Selecting a candidate by formation energy from crystals that contain titanium

Question: which of 14 crystals that contain titanium has a formation energy of -1.727 eV/atom, within 0.100 eV/atom? The formation energy is calculated for one candidate at a time with r2SCAN in VASP. Known values of the mean nearest-neighbour distance, from earlier calculations, are as follows.

```
candidate    structure  mean nearest-neighbour distance (Å)
SrTiO3        P6_3/mmc                               2.0880
ZrTiO4            R-3m                               2.0984
TiTa2NbO8         Cmmm                               2.0046
ZrHfTi2N4         C2/m                               2.1768
Ti3NbO8           Pmm2                               1.8735
ZrTi3Nb2N6        P3m1                               2.1568
Ti2Al2RhRu3     P4/mmm                               2.5861
TiPdTe2S2         P2/m                               2.5301
Hf2Ti2CN3          R3m                               2.1906
BaTiO3             R3m                               2.0656
Hf2TiVO8          Imm2                               1.9593
HfTiMo2Si8          Pm                               2.4898
Zr2HfTi3N6          Cm                               2.1720
TiMoN2            R-3m                               2.1156
```

Earlier results for crystals that contain titanium show that those with a larger mean nearest-neighbour distance mostly have a higher formation energy. This guides the choice of candidates.

A first calculation for Ti3NbO8 returns -3.140 eV/atom.

That is too low, so a crystal with a larger mean nearest-neighbour distance is next: ZrTi3Nb2N6, with a mean nearest-neighbour distance of 2.1568 Å. It gives -1.685 eV/atom.

Since this crystal fits, the search stops after two runs.